Sought is a crystal among 8 crystals of three elements whose band gap is 2.10 eV (within 0.09 eV). Candidates are calculated one after the other with PBE, using GPAW. All structures had been relaxed beforehand, with PBEsol. Known values of mean atomic mass for all candidates are given in the following table.

| candidate | structure | mean atomic mass (u) |
|---|---|---|
| KNaSe | half-Heusler | 47.0 |
| AgAu2Pt | F-43m | 174.2 |
| CdH2O2 | Cm | 29.3 |
| Pb2TeSe | Pmc2_1 | 155.2 |
| MgTiO3 | R3c | 24.0 |
| CuAu3Sn4 | P-3m1 | 141.2 |
| InTlBi2 | P4/mmm | 184.3 |
| Cd3TeSe2 | Cmc2_1 | 103.8 |

The candidates were chosen with the help of a trend seen in earlier results for crystals of three elements: where the mean atomic mass is higher, the band gap is mostly smaller.

1. First, MgTiO3 is tried, giving 3.48 eV.
2. Too high a value is found, so the search moves to a higher mean atomic mass. For CuAu3Sn4, with 141.2 u, 0.00 eV is obtained.
3. Too low a value is found, so the search moves to a lower mean atomic mass. For KNaSe, with 47.0 u, 2.14 eV is obtained.

With this, the sought crystal is found, and no further candidates were calculated.